The task is to find the strain along [100] under uniaxial stress at which Nb2CN (P4/mmm) has a mean nearest-neighbour distance of 2.2222 Å, within 0.0006 Å, using PBE in CP2K 2026.2. Calculations are available only at 0, +1.5, +3 and +4.5 %.

The search starts at 0 %, which gives 2.2244 Å. At the first setting, which lies at one end of those available, the value is too high. It follows that the next candidate is +3 %. This run gives 2.2171 Å.

The last two runs, joined by a straight line, point to about +0.9 %. At +1.5 %, the nearest available setting, the value is 2.2218 Å. The search therefore ends, since the result is within the tolerance.